This section determines the number of layers for which CdCl2 (R-3m) has a minimum direct gap of 3.61 eV, with a tolerance of 0.02 eV. The calculations were done with Quantum ESPRESSO at the PBE+D3(BJ) level. Permitted settings for the runs: 1, 2, 3 and 4 layers.

Run 1 at 2 layers gives 3.72 eV. This is above the target. Since one run does not show which direction to take, a second run is made at 4 layers. It gives 3.60 eV. The result is within the tolerance, so no further runs are needed. Total: two runs.